### Pressure as a means to set the lattice parameter c of LaLuMgO4 (I4mm)

At which pressure does the lattice parameter c of LaLuMgO4 (I4mm) come to 11.968 Å, within 0.010 Å? This is answered with MACE-MPA-0 in MACE. The calculations cover only the settings 0, 3, 6, 9 and 12 GPa.

The search starts at 9 GPa. This gives 11.855 Å.
The result so far is too low. Since pressure usually shortens the lattice parameters, the next setting is 6 GPa. It gives 11.907 Å.
By a linear estimate from the last two runs, the target lies at about 2.5 GPa. The next run is at 3 GPa, the closest setting. It gives 11.964 Å.
This is within the tolerance. The search ends here.

The table below lists all runs in the order in which they were made.

| pressure (GPa) | c (Å) |
|---|---|
| 9 | 11.855 |
| 6 | 11.907 |
| 3 | 11.964 |